Volume per atom of NiCO3 (R-3c) as a function of biaxial strain in the (0001) plane

The aim is to find the biaxial strain in the (0001) plane for which NiCO3 (R-3c) has a volume per atom of 9.31 Å³, with a tolerance of 0.01 Å³. Each run is a calculation with PBE in GPAW. Keep in mind that runs exist for -0.5, 0, +0.5 and +1 % only.

The search begins with a run at 0 %. The result is 9.22 Å³.

The value so far is too low. Since stretching a crystal usually gives it more volume, the next run moves to +1 %, which gives 9.31 Å³.

At +1 % we get 9.31 Å³, which is close enough to 9.31 Å³. The search is finished after two runs.